Setting the mean nearest-neighbour distance of B7P3N4 (R3m) by variation of biaxial strain in the (0001) plane

For B7P3N4 (R3m), the biaxial strain in the (0001) plane is sought at which the mean nearest-neighbour distance equals 1.668 Å to within 0.001 Å. The mean nearest-neighbour distance is calculated with GFN1-xTB using tblite. Only the settings -1.5, -0.75, 0, +0.75 and +1.5 % were available for the calculations.

Starting at +0.75 %, the calculation yielded 1.673 Å. The present result is too high, and because stretching a crystal usually moves its atoms apart, the appropriate side of the range is clear. The next run, at -0.75 %, returned 1.668 Å. The result agrees with the target of 1.668 Å within the tolerance, so no further runs are needed. The search took two runs.